Candidates: 12 crystals that contain arsenic. Target minimum direct gap: 1.89 eV, within 0.09 eV. Method: PBE in CP2K, one candidate at a time. Structure relaxation used a different method: r2SCAN.

The mean atomic mass of all candidates is already at hand:

```
candidate           mean atomic mass (u)
TaNb2AsO10 (Amm2)                  42.98
Al2Ga2InAs5 (Cm)                   68.28
Al3SbAs2 (P3m1)                    58.76
Al4GaAs5 (Cm)                      55.23
Ag6AsPS6 (R3)                      67.53
GaAlAs2 (Cm)                       61.64
Sc2AsPO8 (I-4m2)                   26.98
Cs2RbAsBr6 (Fm-3m)                 90.56
K4ZnAsP (R3m)                      46.81
Al2InAs2P (I-4m2)                  58.27
AlGa2As3 (Imm2)                    65.20
AlIn2As3 (I-4m2)                   80.23
```

Earlier results for crystals that contain arsenic show a trend. Those with a higher mean atomic mass mostly have a smaller minimum direct gap. This guides the choice. AlGa2As3 is calculated first. It gives 0.92 eV. This undershoots. The search turns to K4ZnAsP, whose mean atomic mass is lower at 46.81 u. The result is 0.99 eV. The value lies below the target. A candidate with a lower mean atomic mass is needed. Sc2AsPO8, at 26.98 u, gives 4.16 eV. A straight line through the last two results puts the target at a mean atomic mass of about 41.18 u. Of the remaining candidates, TaNb2AsO10 comes nearest, at 42.98 u. It gives 3.11 eV. The search ends without a match. Based on the results so far and the rule that guided the search, the wanted crystal should have a mean atomic mass between 42.98 u and 46.81 u. No untried candidate falls in that range. The closest result was that of K4ZnAsP, at 0.99 eV.